# Candidates for a given bulk modulus from crystals that contain yttrium

The question is which of 13 crystals that contain yttrium has a bulk modulus of 107 GPa, within 4 GPa. The bulk modulus is calculated one candidate at a time with r2SCAN in GPAW.

For each candidate, the formation energy is already available from earlier calculations. These values are collected in the following table.

```
candidate     structure  formation energy (eV/atom)
YB2              P6/mmm                     -0.6443
YPtBi      half-Heusler                     -1.1856
YS            rock salt                     -2.3102
YGa3         Cu3Au type                     -0.5680
YAl3         Cu3Au type                     -0.4533
YSn3         Cu3Au type                     -0.4066
Y3TlC             Pm-3m                     -0.6973
YP            rock salt                     -1.9070
YAl2        cubic Laves                     -0.5995
YPtSb      half-Heusler                     -1.3732
YIn3         Cu3Au type                     -0.5537
YN            rock salt                     -1.9862
SrYPb6            Fm-3m                     -0.4274
```

Earlier results for crystals that contain yttrium show that those with a higher formation energy mostly have a lower bulk modulus. This trend guides the choice of candidates.

1. We start with YN. The calculation gives 170 GPa.
2. The result exceeds the target. So we choose Y3TlC, whose formation energy is higher at -0.6973 eV/atom. Its result is 84 GPa.
3. A straight line through the last two results puts the target at a formation energy of about -1.0420 eV/atom. Of the crystals left, YPtBi comes nearest with -1.1856 eV/atom, and it gives 97 GPa.
4. From a linear estimate through the last two points, the target lies at a formation energy of about -1.5612 eV/atom. YPtSb, at -1.3732 eV/atom, comes closest and returns 107 GPa.

YPtSb gives 107 GPa, which meets the target. Four runs were made in all.